The aim is to find, among 13 films with (110) faces that contain oxygen, one with an ionisation energy of 4.787 eV to within 0.100 eV. Candidates are calculated one after another using PBEsol in VASP. Earlier calculations give the mean nearest-neighbour distance of each candidate, as listed below.

| candidate | crystal structure | film | mean nearest-neighbour distance (Å) |
|---|---|---|---|
| MgO(110) | rock salt | 17.9 Å | 2.070 |
| LuPO4(110) | I4_1/amd | 7.2 Å | 1.664 |
| HfSiO4(110) | I4_1/amd | 9.3 Å | 1.718 |
| MgZnO2(110) | P4/mmm | 4.2 Å | 2.108 |
| TiO2(110) | rutile | 6.5 Å | 1.848 |
| V2Cd2O7(110) | C2/m | 5.4 Å | 1.796 |
| Mg2ZnSnO4(110) | – | 8 Å, Sn at the surface | 2.105 |
| SiO2(110) | – | 9 Å, O at the surface | 1.739 |
| HfO2(110) | I4_1/amd | 4.2 Å | 1.950 |
| SnO2(110) | I4_1/amd | 5.7 Å | 1.976 |
| Mg3ZnO4(110) | P4/mmm | 10.6 Å | 2.098 |
| Mg2ZnBeO4(110) | – | 8 Å, Be at the surface | 1.938 |
| Si2N2O(110) | Cmc2_1 | 4.7 Å | 1.638 |

Among films with (110) faces that contain oxygen, a larger mean nearest-neighbour distance has mostly gone with a lower ionisation energy in earlier results. The choice of candidate follows this. The search starts with SnO2(110), whose ionisation energy is found to be 7.237 eV. Too high a result leads to MgZnO2(110), a candidate with a larger mean nearest-neighbour distance (2.108 Å). The calculation gives 4.622 eV. According to a linear estimate from the last two results, the target corresponds to a mean nearest-neighbour distance of about 2.100 Å. The nearest remaining candidate is Mg3ZnO4(110), at 2.098 Å, which yields 4.797 eV. In total three runs were needed to find the crystal that was looked for.